Search for the pressure that gives PbSb2O6 (P-31m) a target lattice parameter c

The question is at which pressure the lattice parameter c of PbSb2O6 (P-31m) reaches 5.22 Å, within 0.01 Å. Calculations with PBE in VASP answer it. Calculations can be performed at 0, 1.5, 3, 4.5 and 6 GPa and at no other setting.

At 0 GPa, the first run gives 5.47 Å. Status: the value is too high. Known relation: pressure usually shortens the lattice parameters. Next setting: 1.5 GPa. Result: 5.41 Å. By a straight line through the last two points, the target lies near 6.3 GPa. 6 GPa is the nearest setting available. It yields 5.23 Å. This matches the target of 5.22 Å closely enough. The search ends.

Every run described above appears in the next table. The order matches the order of the calculations.

```
pressure (GPa)  c (Å)
0                5.47
1.5              5.41
6                5.23
```